In this part we want to find the pressure at which the mean nearest-neighbour distance of Ba2ZrTiO6 (Fm-3m) reaches 2.141 Å, within 0.002 Å. To answer this we ran calculations with PET-MAD-S 1.6 in UPET. The calculations could be done at 0, 2.5, 5, 7.5 and 10 GPa only.

We started at 0 GPa and got 2.181 Å.

Our current value is too high. From physics we expect that pressure usually brings the atoms closer together. Following that, we chose 2.5 GPa, and it gave 2.170 Å.

Following a straight line through the two latest points, the target should be at roughly 9.1 GPa. At 10 GPa, the closest setting available, we get 2.140 Å.

That lies within the tolerance of the target, so no more runs are needed.